Using PBEsol in CP2K, I searched for the pressure that brings the lattice parameter b of LiInCuS3 (Imm2) to 4.430 Å, within 0.004 Å. The available settings are 0, 1.5, 3, 4.5 and 6 GPa. No runs are possible between or beyond these values.

I started at 6 GPa, which gave 4.375 Å. The value so far is too low. Since pressure usually shortens the lattice parameters, I moved to 4.5 GPa, which gave 4.391 Å. Drawing a straight line through the last two results, I expected the target near 0.8 GPa. The closest setting I could use was 1.5 GPa, which gave 4.428 Å. Since this lies within the tolerance, no further runs were needed. The search took three runs in total.